Objective: a minimum direct gap of 1.2 eV ± 0.1 eV among 10 crystals that contain selenium. Method: revPBE in FLEUR MaX-R8.1, one candidate per run. Relaxation of the structures had been done separately with PBEsol.

The known mean atomic mass of each candidate is listed below.

| candidate | structure | mean atomic mass (u) |
|---|---|---|
| Mg2SeS | P4/mmm | 39.91 |
| CaScBiTe2Se2 | P2/m | 101.02 |
| Cd3HgSe4 | Cm | 106.71 |
| ZnSe | wurtzite | 72.18 |
| BeCdSeS | P3m1 | 58.11 |
| In4TeSeS2 | Pm | 91.25 |
| GeSe | R3m | 75.80 |
| ZnSe | zinc blende | 72.18 |
| ScTlSe2 | R-3m | 101.82 |
| Lu2CdSe4 | spinel | 111.18 |

In earlier results for crystals that contain selenium, mean atomic masses and minimum direct gaps mostly moved in opposite directions: a higher mean atomic mass, a smaller minimum direct gap. This trend guides the selection here. GeSe is calculated first and gives 0.3 eV. This is too low, so a crystal with a lower mean atomic mass is next: Mg2SeS, with 39.91 u. It gives 2.4 eV. Fitting a straight line to the last two results gives a mean atomic mass near 60.42 u. BeCdSeS, with 58.11 u, is closest among those left and returns 1.2 eV. The value agrees with 1.2 eV within tolerance, which identifies this crystal as the one being searched for.